**Selection of a crystal with a specified band gap from crystals that contain silicon**

It was to be determined which of 13 crystals that contain silicon has a band gap of 2.916 eV within 0.100 eV. Candidates were calculated one after the other using GPAW 26.7.0 at the GLLB-SC level. Prior to these calculations, the structures were relaxed with PBE. For all candidates, the mean atomic mass was known beforehand. The values are given below.

```
candidate	structure	mean atomic mass (u)
SiGe5N8	F-43m	36
Zn2SiSnN4	Pc	42
GeSiC2	P6_3mc	31
Ru2SiGe	P2_1	76
SiGe	Pmna	50
TiSiO4	Cmmm	23
HfSi3O8	C2/m	33
SiGe3O8	P2/m	31
Si3Ge	P3m1	39
Si13Ge3	Cm	36
Si7PbC8	P3m1	31
Si9Ge	I-4	33
Ti2PdPtSiGe	Pmm2	83
```

Among crystals that contain silicon, a higher mean atomic mass has mostly been found together with a smaller band gap in earlier results. The choice of the next candidate is guided by this.

The calculations began with Si7PbC8, whose band gap came out as 0.590 eV. A result below the target was obtained, so TiSiO4 was selected, having a lower mean atomic mass of 23 u. The calculation gave 2.948 eV. The target of 2.916 eV is thus met within the tolerance, and the search is concluded after two runs.